## What biaxial strain in the (001) plane gives HfVSe4 (Pc) the mean nearest-neighbour distance we are after

The aim here is to find the biaxial strain in the (001) plane at which HfVSe4 (Pc) has a mean nearest-neighbour distance of 2.452 Å, give or take 0.001 Å, using calculations with PBEsol in VASP. The choice is limited, as the calculations can be carried out only at -0.75, 0, +0.75 and +1.5 %.

We begin at +1.5 %, which yields 2.459 Å. Because stretching a crystal usually moves its atoms apart, a value that is too high points towards +0.75 %. Running that setting yields 2.452 Å. This falls within the tolerance of the target, and the search ends after two runs.